**NaLaSn2O6 (Fm-3m): adjusting the pressure to reach a given mean nearest-neighbour distance**

The task is to find the pressure at which NaLaSn2O6 (Fm-3m) has a mean nearest-neighbour distance of 2.1717 Å, to within 0.0020 Å, using calculations with r2SCAN in VASP 6.6.1. The calculations in this exercise can only be run at the following settings: 0, 2.5, 5 and 10 GPa.

At 10 GPa, where we start, the calculation gives 2.1465 Å.

Since the value is too low and pressure usually brings the atoms closer together, there is no need to test settings on the other side. The next run, at 5 GPa, produces 2.1636 Å.

A straight line through the last two runs reaches the target at about 2.6 GPa. The nearest available setting is 2.5 GPa, and it gives 2.1730 Å.

This result is within the tolerance, which completes the search.